Locating the biaxial strain in the (001) plane at which Hf3TiO8 (Immm) attains a given volume per atom

For Hf3TiO8 (Immm), the biaxial strain in the (001) plane is sought at which the volume per atom equals 12.120 Å³ to within 0.020 Å³. The calculations employ PBEsol and were run in VASP. Only the settings 0, +0.75, +1.5 and +2.25 % are open to calculation in the present work.

The initial run was made at 0 % and produced 11.839 Å³.

It is established that stretching a crystal usually gives it more volume. Given that the value so far is too low, the next setting to examine is +1.5 %, and its result is 12.134 Å³.

This value agrees with the target of 12.120 Å³ within the tolerance, and the search ends here.